**Finding the strain along [100] under uniaxial stress at which ScAl2GaN4 (P4mm) has a desired band gap**

This study addressed the strain along [100] under uniaxial stress required for a band gap of 1.041 eV in ScAl2GaN4 (P4mm), within 0.009 eV. The band gap was calculated with r2SCAN using GPAW. Prior to these calculations, the structures were relaxed with PBE. Only the settings -3, -2, -1 and 0 % were available for the calculations.

A first calculation was performed at 0 % and yielded 1.219 eV. With the first result too high at an end of the available range, all remaining candidates lay on a single side. -2 % was tried next and gave 1.109 eV. Drawing a straight line through the last two points gave an estimate of about -3.2 %. The nearest available setting was -3 %, which gave 1.041 eV. The result was accordingly accepted as matching the target of 1.041 eV, and the search was stopped.